### A target formation energy among crystals that contain titanium

Here the target is a formation energy of -1.7697 eV/atom, within 0.1000 eV/atom. There are 11 crystals that contain titanium to choose from. We work through them one at a time with PBEsol in GPAW 26.7.0.

We start from known values. Earlier calculations give the mean nearest-neighbour distance listed here for each candidate.

| candidate | mean nearest-neighbour distance (Å) |
|---|---|
| TiTa2NbN4 (P2/m) | 2.15 |
| Ca2ZrTiO6 (Fm-3m) | 2.12 |
| TiSnPb2O6 (I4mm) | 2.07 |
| TiBeSi (P6_3/mmc) | 2.30 |
| TiPbSO2 (Pmm2) | 2.11 |
| TiVIn3Cu3 (P4mm) | 2.63 |
| TiMnSi2Pb2 (C2/m) | 2.67 |
| Ti2Si3Ge (C2) | 2.55 |
| SrHfTiPbO6 (F-43m) | 2.14 |
| Ca3ZrTi2O9 (P-3m1) | 2.05 |
| TiB12C2 (R-3m) | 1.67 |

For crystals that contain titanium, earlier results link mean nearest-neighbour distance and formation energy. Where the mean nearest-neighbour distance is larger, the formation energy is mostly higher too. That steers the search. Our first choice is Ca3ZrTi2O9. The calculation gives -3.1785 eV/atom. A larger mean nearest-neighbour distance should bring the value up. So we try Ti2Si3Ge, at 2.55 Å. The result is -0.6120 eV/atom. Drawing a straight line through the last two results suggests a mean nearest-neighbour distance of about 2.32 Å. Next is TiBeSi, which comes nearest with 2.30 Å. It returns -0.5827 eV/atom. The result for TiBeSi moved away from the target, against the rule of thumb. So the mean nearest-neighbour distance is not all that counts. We carry on. A smaller mean nearest-neighbour distance should bring the value down. So we try TiSnPb2O6, at 2.07 Å. The result is -1.9045 eV/atom. The last two results, joined by a straight line, point to a mean nearest-neighbour distance of roughly 2.09 Å. Next: TiPbSO2 (2.11 Å), result -1.8005 eV/atom. This crystal meets the target of -1.7697 eV/atom. The search is complete.